At which strain along [0001] under uniaxial stress does the mean nearest-neighbour distance of FeNi2Pd (R3m) reach 2.493 Å, within 0.001 Å? Calculations with r2SCAN in VASP answer this. The available settings are limited to -3, -2, -1 and 0 %.

The first run, at 0 %, gives 2.509 Å. So far the value was too high. The next setting, -2 %, lies on the side indicated by the fact that stretching a crystal usually moves its atoms apart. Its result was 2.493 Å. This is within the tolerance. The search ends after two runs.